Which of 13 crystals that contain lutetium has a band gap of 5.709 eV, within 0.200 eV? The band gap is calculated with HSE06 in VASP, one candidate at a time. Each structure was first relaxed with PBEsol.

Already available for all candidates is the mean atomic mass:

| candidate | mean atomic mass (u) |
|---|---|
| La2LuAlO6 (Pm) | 58 |
| Lu2ScAlO6 (P4/mmm) | 52 |
| CsLuS2 (P6_3/mmc) | 93 |
| LuCuNCl (P3m1) | 72 |
| LuScAl2O6 (Imm2) | 37 |
| LuPtSb (half-Heusler) | 164 |
| LaLuO3 (P3m1) | 72 |
| Lu3InN4 (C2/m) | 87 |
| LaLuAl2O6 (R32) | 46 |
| LuYO3 (Pnma) | 62 |
| LuNbSi2O8 (I-4m2) | 38 |
| LaLu4Y3O12 (Pm) | 65 |
| Lu3Te3N (P-62m) | 132 |

Earlier results for crystals that contain lutetium show that those with a higher mean atomic mass mostly have a smaller band gap. This guides the choice.

1. Lu3InN4 comes first and yields 2.216 eV.
2. Below the target, so a lower mean atomic mass is needed: LuNbSi2O8, at 38 u, gives 4.363 eV.
3. The result is too low. LuScAl2O6, with the lower mean atomic mass of 37 u, follows and gives 5.635 eV.

So this crystal is the one sought.